Finding the strain along [001] under uniaxial stress at which Ba2TaBiO6 (C2/m) reaches a target band gap

At which strain along [001] under uniaxial stress does the band gap of Ba2TaBiO6 (C2/m) reach 2.294 eV, within 0.005 eV? Calculations with LDA in GPAW answer this. The geometries are those obtained by relaxing each crystal with HSE06. Runs can only be done at -0.75, 0, +0.75 and +1.5 %. Nothing in between is available.

We start at 0 % and obtain 2.377 eV. Too high so far, and one run alone gives no direction. At -0.75 %, the second run yields 2.387 eV. The last step went the wrong way, so the next run is at +0.75 %, on the other side. It gives 2.336 eV. From a linear estimate through the last two points, the target lies near +1.99 %. The closest available setting, +1.5 %, yields 2.296 eV. This meets the tolerance, which ends the search after four runs.